Using SIESTA with AM05, we search for the biaxial strain in the (0001) plane at which GaN (wurtzite) has a mean nearest-neighbour distance of 1.9642 Å, to within 0.0010 Å. Runs can be done at -2, -1, 0, +1 and +2 %, but not at any setting in between or beyond.

At +2 %, the first result is 1.9668 Å. So far the value is too high. Since stretching a crystal usually moves its atoms apart, the next setting to try is 0 %, which gives 1.9532 Å. Since the results at 0 % and +2 % bracket the target, we try +1 %, which lies between them, and get 1.9640 Å. That meets the target of 1.9642 Å. The search is complete after three runs. If we interpolate between the runs, the value of exactly 1.9642 Å falls at about +1.07 %.

The runs discussed so far are summarised below in the order they were done.

```
strain (%),mean nearest-neighbour distance (Å)
2,1.9668
0,1.9532
1,1.9640
```